Problem: which of 9 silver-doped crystals has a change in volume per atom of 1.652 % within 0.100 %? The change in volume per atom is calculated one candidate at a time with PBEsol in the unnamed code.

For each candidate, the distance to the site's neighbours is available from earlier calculations. The values are these:

\begin{tabular}{lrrr}
\hline
candidate & crystal structure & defect & mean distance to neighbours (Å) \\
\hline
ZnWO4 & P2/c & Ag-doped, cell of 24 atoms & 2.21 \\
Pb2SeS & P4/mmm & Ag-doped, cell of 32 atoms & 2.91 \\
PtMo3 & Pm-3n & Ag-doped, cell of 32 atoms & 2.78 \\
MgWO4 & P2/c & Ag-doped, cell of 24 atoms & 2.21 \\
TiAlCu2 & Heusler & Ag-doped, cell of 32 atoms & 2.66 \\
Ni2CuAu3Sn2 & Amm2 & Ag-doped, cell of 32 atoms & 2.79 \\
MgCu2GeTe4 & I-42m & Ag-doped, cell of 40 atoms & 2.72 \\
NaLiAl2O4 & C2/m & Ag-doped, cell of 32 atoms & 2.33 \\
Ti2NiPtSi2 & Pmn2\_1 & Ag-doped, cell of 24 atoms & 2.72 \\
\hline
\end{tabular}

Earlier results for silver-doped crystals show that those with a larger distance to the site's neighbours mostly have a smaller change in volume per atom. This guides the choice of the next candidate. The first candidate is Ag-doped Ni2CuAu3Sn2, with a change in volume per atom of -0.457 %. Too low. Next: Ag-doped NaLiAl2O4, with a smaller distance to the site's neighbours (2.33 Å). Result: 2.541 %. Too high. Next: Ag-doped TiAlCu2, with a larger distance to the site's neighbours (2.66 Å). Result: 1.448 %. Search for 1.652 %: closed without a match. The distance to the site's neighbours sought lies between 2.33 Å and 2.66 Å, as inferred from the results so far and from the search rule. No remaining candidate lies in that interval. Best result: 1.448 %, for Ag-doped TiAlCu2.